Debye temperature of HfNiSn (half-Heusler) as a function of share of Hf replaced by Ti

Task: find the share of Hf replaced by Ti that brings the Debye temperature of HfNiSn (half-Heusler) to 409 K (tolerance 3 K). Method: PBEsol, program: VASP 6.6.1. Only the following settings are available for calculation: 0, 25, 50, 75 and 100 %.

First run: 25 %, result 361 K. Since the value is below the target and one run gives no direction, the next run is at 50 %. The result is 373 K. Since the last step fell short, 75 % is tried next. The result is 388 K. The value moved toward the target but did not reach it. Going further, to 100 %, gives 409 K. The result lies within the tolerance, and the search stops here, after four runs.